Task: among 15 films that contain sulfur, find one with a surface energy of 0.334 J/m², within 0.020 J/m². Method: PET-MAD-S 1.6+D3(BJ). Program: UPET 0.3.1. One candidate per run.

Earlier calculations give the mean nearest-neighbour distance of each candidate. The table lists them.

```
candidate,crystal structure,film,mean nearest-neighbour distance (Å)
In2TeS(100),Pmn2_1,4.2 Å,2.653
ZnCd2SeS2(11-20),P3m1,6.2 Å,2.397
Zn3SeS2(010),Imm2,11.6 Å,2.305
CdS(110),zinc blende,12.6 Å,2.487
Li2S(111),antifluorite,13.1 Å,2.423
AlCuS2(110),I-42d,7.5 Å,2.212
MgHg2Te2S(100),Imm2,8.9 Å,2.619
VBS4(100),I-4,10.1 Å,1.939
Sr2SO(11-20),R-3m,7.9 Å,2.498
CdHgS2(100),Pmn2_1,8.5 Å,2.483
Cd2HgTe2S(010),Imm2,8.9 Å,2.646
In2S3(0001),R-3c,11.6 Å,2.553
Ag2GeS3(010),Cmc2_1,7.0 Å,2.268
PdPtSe2S2(001),P2_1/c,5.6 Å,2.259
Ba2MgSO6(110),Fm-3m,5.5 Å,1.910
```

Among films that contain sulfur, a larger mean nearest-neighbour distance mostly goes with a lower surface energy, according to earlier results. We use this to choose the next candidate.

1. Start with ZnCd2SeS2(11-20). The run gives 0.608 J/m².
2. The last result is too high, so the search moves to a larger mean nearest-neighbour distance. MgHg2Te2S(100) (2.619 Å) gives 0.380 J/m².
3. Too high. So the next candidate has a larger mean nearest-neighbour distance. This is In2TeS(100), at 2.653 Å. Result: 0.282 J/m².
4. Too low. So the next candidate has a smaller mean nearest-neighbour distance. This is Cd2HgTe2S(010), at 2.646 Å. Result: 0.347 J/m².

It meets the target of 0.334 J/m² within the tolerance. The search stops after four runs.